# Electronic permittivity across crystals that contain beryllium: progress toward a match

We set out to find which of 14 crystals that contain beryllium has an electronic permittivity of 5.628, within 0.300, calculating the electronic permittivity with PBE in Quantum ESPRESSO 7.5 for one candidate at a time. Previous calculations provide the band gap for all candidates, which are summarised in the table that follows.

```
candidate          band gap (eV)
Be4Se3S (P-43m)            2.592
Li2Be2CS (P4mm)            1.478
BeSe (wurtzite)            3.315
MgBe2P2 (P-3m1)            0.675
LiBeSb (P6_3/mmc)          0.961
La2BeP2Te (P-6m2)          1.372
BeSe (P4_2/mnm)            2.921
BeS (wurtzite)             3.712
BeS (zinc blende)          3.149
CaBe2CS (P3m1)             1.235
BeF2 (fluorite)            6.140
BeF2 (P6_222)              8.073
BeCdSi2P4 (I-4)            1.364
Be2AlN2Cl (P-6m2)          0.869
```

Earlier results for crystals that contain beryllium show that those with a larger band gap mostly have a lower electronic permittivity, and this was used to guide the choice of candidates.

We began with Li2Be2CS and obtained an electronic permittivity of 6.991. Since the value lay above the target, the next candidate was Be4Se3S, which has a larger band gap of 2.592 eV, and its calculation returned 5.834. With this result the sought crystal had been found, and no further candidates were examined.